### Tuning the volume per atom of MoN (P6_3mc) by biaxial strain in the (0001) plane

We searched for the biaxial strain in the (0001) plane that brought the volume per atom of MoN (P6_3mc) to 10.10 Å³, to within 0.02 Å³, using SevenNet-l3i5 calculations in SevenNet. Only a fixed set of settings was available for the simulations: -3.6, -2.4, -1.2 and 0 %.

The search began at 0 %, which gave 10.26 Å³. The value so far was too high. Since stretching a crystal usually gives it more volume, the next run used -1.2 %, which gave 10.11 Å³. The value was within the tolerance of the target, which ended the search after two runs.